Matching a wanted density within crystals that contain molybdenum

This part records a search among 11 crystals that contain molybdenum for a density of 7.9 g/cm³, within 0.2 g/cm³. Each candidate was calculated on its own with PBEsol in the unnamed code. The mean atomic mass of each candidate was already known. I list it below.

| candidate | mean atomic mass (u) |
|---|---|
| NiMo (Pmma) | 77.3 |
| TaMoC2 (R-3m) | 75.2 |
| Mo3SiC2 (P6_3/mmc) | 56.7 |
| BaMo3Te3 (P6_3/m) | 115.4 |
| NbMo2 (I4/mmm) | 94.9 |
| TaMoC2 (Pmm2) | 75.2 |
| TiCo2Mo2Si3 (Cmcm) | 55.2 |
| HfMo2C3 (P-3m1) | 67.7 |
| Hf8Mo4CN3 (P-3m1) | 116.6 |
| Mo3AsP2 (P-62c) | 70.8 |
| Nb2MoO8 (Cmm2) | 37.3 |

Among crystals that contain molybdenum, the earlier calculations mostly pair a higher mean atomic mass with a higher density. I applied this rule only to crystals that contain molybdenum when choosing the next candidate.

First I calculated TaMoC2 (R-3m) and got 11.8 g/cm³. Since the result was too high, the next candidate needed a lower mean atomic mass. I chose Nb2MoO8, with 37.3 u, and got 4.5 g/cm³. A linear estimate from the last two results points to a mean atomic mass of about 55.0 u. Among those left, TiCo2Mo2Si3 with 55.2 u comes closest, and its result was 7.1 g/cm³. A straight line through the last two results puts the target at a mean atomic mass of about 60.7 u. Of the candidates left, Mo3SiC2 comes nearest with 56.7 u, and it gave 8.0 g/cm³. With this result within the tolerance, the search is over after four runs, and this is the crystal I was after.